To find the biaxial strain in the (0001) plane that gives CrSe2 (CdI2 type) a strain normal to the plane of -1.86 % (within 0.20 %), I ran a series of rev-vdW-DF2 calculations in VASP. Of all the settings one might want, only -3, -1.5, +1.5 and +3 % can actually be computed.

At -3 % the result is 3.44 %. The value so far is too high. Since a crystal that is stretched in a plane usually gets thinner across it, the next setting to try is +1.5 %, which gives -1.23 %. The result moved toward the target but did not reach it. A run further along, at +3 %, gives -2.39 %. The search ends without a match. Settings +1.5 % and +3 % are neighbours, and their results bracket -1.86 %, yet both fall outside the tolerance. Of the two, +3 % comes closest at -2.39 %. Interpolating linearly between them puts the target at roughly +2.3 %.